## Finding a crystal with a target ionisation energy among films with (010) faces

The task is to pick out, from 8 films with (010) faces, one that has an ionisation energy of 5.16 eV within 0.05 eV. We calculate the ionisation energy for a single candidate at a time with LDA, run in VASP 6.6.1. For these calculations we started from crystal structures that had been relaxed with PBEsol.

The table below lists the band gap of all candidates, taken from calculations done earlier.

```
candidate,crystal structure,film,band gap (eV)
AlGa2In2P5(010),Imm2,7.9 Å,1.03
TaVO5(010),P2_1/m,9.3 Å,1.04
Sr2Ca2H7Cl(010),–,"14 Å, Cl at the surface",2.84
AlGaIn2P4(010),Cm,10.0 Å,1.34
SnS(010),Pnma,6.0 Å,0.67
SiGeO4(010),Cmmm,15.3 Å,2.29
CsRbSiI5Br(010),Imm2,15.9 Å,0.23
Na2SO4(010),Fddd,12.2 Å,4.28
```

We can let earlier results guide the search. Among films with (010) faces, those with a larger band gap have mostly also shown a higher ionisation energy.

For AlGaIn2P4(010), the first candidate, the result is 5.56 eV.

Since the result is too high, the next candidate should have a smaller band gap. SnS(010), at 0.67 eV, gives 5.15 eV.

That is close enough to 5.16 eV, which makes this crystal the one we wanted. We needed two runs to find it.